The aim is to find the strain along [110] under uniaxial stress at which the volume per atom of ZrPtGe (half-Heusler) reaches 19.96 Å³, within 0.01 Å³, using SevenNet-l3i5 calculations in SevenNet 0.13.0. Runs are possible only at the following settings: -3, -2, -1 and 0 %.

Starting at -3 %, the calculation gives 19.83 Å³. So far the result is too low. It is known that stretching a crystal usually gives it more volume. Following this, the search moves to -1 % and obtains 19.92 Å³. A straight line through the last two runs reaches the target at about -0.1 %. The nearest available setting is 0 %, which gives 19.96 Å³. Being within the tolerance, this result concludes the search.